## Pressure as a means to set the Drude plasma energy of TiN (rock salt)

The aim here is to find the pressure that gives TiN (rock salt) a Drude plasma energy of 7.965 eV, within 0.005 eV. All runs use r2SCAN, in the unnamed plane-wave code. Runs are available only at 0, 1.5, 3 and 4.5 GPa.

A first run is made at 0 GPa. The result is 7.862 eV. The opening run used the extreme setting at one end. Its result was too low. So the search moves inward to 1.5 GPa. This gives 7.897 eV.

A straight line through the last two runs reaches the target at about 4.4 GPa. The nearest setting available is 4.5 GPa. It gives 7.965 eV. At 4.5 GPa, the value is 7.965 eV. This meets the target.